## Crystals that contain arsenic: picking a crystal with the desired Young's modulus

The target is a Young's modulus of 277 GPa, with a tolerance of 3 GPa, among 12 crystals that contain arsenic. Each candidate is calculated separately with PBEsol in the unnamed plane-wave code. Here is the mean nearest-neighbour distance of each candidate, taken from earlier calculations:

```
candidate    structure  mean nearest-neighbour distance (Å)
RbSr2AsBr2       P-6m2                               3.2100
Al2InAs2P        I-4m2                               2.4551
B5SbAs3P           R3m                               2.0468
Cd2SiGeAsP3         P1                               2.3476
GaIn3Sb3As        Pmm2                               2.7016
Al2Ga3Sb4As       Imm2                               2.6005
ThAs         CsCl type                               3.1202
Ga5SbAs3P          R3m                               2.4389
Al4SbAs2P         P3m1                               2.4551
Ga5AsP4            I-4                               2.3635
In2CuAsTe2       I-4m2                               2.5985
GaIn2As3          P3m1                               2.5416
```

Earlier results for crystals that contain arsenic show that those with a larger mean nearest-neighbour distance mostly have a lower Young's modulus. That guides the choice of the next candidate.

The first candidate is In2CuAsTe2, with a Young's modulus of 59 GPa.

To bring the value up, the next candidate has a smaller mean nearest-neighbour distance: B5SbAs3P (2.0468 Å). The result is 278 GPa.

With this result inside the tolerance, the search is complete after two runs.